Selection of a crystal by band gap from crystals of four elements

The question is which of 14 crystals of four elements has a band gap of 1.229 eV, within 0.100 eV. The band gap is calculated with PBEsol in SIESTA 5.4.2, one candidate at a time. The crystal structures used in these calculations had previously been relaxed with r2SCAN. The candidates are listed below together with their known mean atomic masses.

```
candidate            mean atomic mass (u)
Rb2ZnNiCl6 (P-3m1)                     51
ZrHf3C2N2 (I4/mmm)                     85
ZrHfTiSe6 (P3m1)                       88
Ba2HfTiO6 (Amm2)                       60
CdSn2Pb3S6 (Cmmm)                      97
AlGa2As2P (Cm)                         58
Cd2Sn2Bi3Sb (C2)                      151
Al2GaBSb4 (Cm)                         78
SrLuCuS3 (Cmcm)                        70
Ba2LaSbO6 (C2/m)                       63
GaInTeSe (P2/m)                        98
ScAl2B5N8 (Cm)                         17
Mg2ZnAs2P4 (P-42m)                     43
Zr3SnPb2O9 (P4/mmm)                    63
```

Earlier results for crystals of four elements show that those with a higher mean atomic mass mostly have a smaller band gap, and this trend guided the choice.

A calculation for GaInTeSe, the first candidate, yields 0.000 eV. Since the value falls short of the target, the next candidate is SrLuCuS3, whose mean atomic mass is lower at 70 u. Its result is 1.202 eV. This crystal is therefore the one that was sought, and the search ended there.